The question is what share of Mn replaced by V brings the mean nearest-neighbour distance of Mn2AlB2 (Cmmm) to 2.034 Å, give or take 0.004 Å. It is settled by r2SCAN calculations in VASP. Runs are possible only at 0, 25, 50, 75 and 100 %.

The first run, at 50 %, gives 2.015 Å.

That is too low, and one run does not show which way to go. A second run at 100 % gives 2.064 Å.

On a linear estimate the target lies at about 69 %. The nearest setting that can be used is 75 %. It gives 2.032 Å.

This is close enough, and the search ends.